## Search for a target band gap among crystals of space group Cm that contain arsenic

We sought the crystal among 11 crystals of space group Cm that contain arsenic whose band gap is 0.242 eV, within 0.040 eV. The band gap was calculated for one candidate at a time with AM05 in VASP. The crystal structures had been relaxed beforehand with a different method, PBE.

The following table lists the mean atomic mass, which is known for every candidate.

| candidate | mean atomic mass (u) |
|---|---|
| Al5GaAs6 | 54.5 |
| GaIn3Sb2As2 | 100.9 |
| AlIn3Sb2As2 | 95.6 |
| GaIn3As4 | 89.2 |
| Al2GaAs2P | 50.8 |
| GaIn2As3 | 87.4 |
| Al2Ga2InAs5 | 68.3 |
| Al2Ga2InSbAs4 | 73.0 |
| AlGa4Sb3AsP | 77.7 |
| AlGa2As3 | 65.2 |
| Nb3AsP2 | 69.3 |

The search is guided by a trend seen in earlier results for crystals of space group Cm that contain arsenic. In these, a higher mean atomic mass is mostly accompanied by a smaller band gap. We started with Al2GaAs2P, which gave 1.435 eV. The value was too high. The next candidate, GaIn3As4, has a higher mean atomic mass of 89.2 u, and it gave 0.000 eV. A linear estimate based on the last two results points to a mean atomic mass of about 82.7 u. The next candidate was therefore GaIn2As3, at 87.4 u, which gave 0.000 eV. The last result fell short of the target. We therefore moved to a lower mean atomic mass and calculated AlGa4Sb3AsP (77.7 u), obtaining 0.182 eV. Drawing a straight line through the last two results gives a mean atomic mass of about 74.5 u for the target. We chose Al2Ga2InSbAs4, at 73.0 u, and obtained 0.266 eV. It is therefore the crystal that was looked for. The search required five runs.